### CdIBr (single layer): setting the mean nearest-neighbour distance through the choice of biaxial strain in its plane

I searched for the biaxial strain in its plane that gives CdIBr (single layer) a mean nearest-neighbour distance of 2.905 Å, accepting a deviation of 0.001 Å. All runs used PET-OMat-S with UPET 0.3.1. It should be said that the calculations are restricted to -0.8, 0, +0.8 and +1.6 %.

At 0 %, the calculation gives 2.912 Å.

Because stretching a crystal usually moves its atoms apart, and the current value is too high, the appropriate next step is −0.8 %. The run there gives 2.905 Å. This lies within the tolerance, so the search ends here.